The task is to find the biaxial strain in the (0001) plane at which W2C (CdI2 type) has a mean nearest-neighbour distance of 2.113 Å, to within 0.001 Å. The mean nearest-neighbour distance is calculated with PBEsol in the unnamed code. We are restricted to runs at -1.6, -0.8, 0, +0.8 and +1.6 %.

We start at -1.6 %. The result is 2.107 Å. The value so far is too low. Since stretching a crystal usually moves its atoms apart, the next setting to try is 0 %, which gives 2.113 Å. This meets the target of 2.113 Å within the tolerance, and the search ends.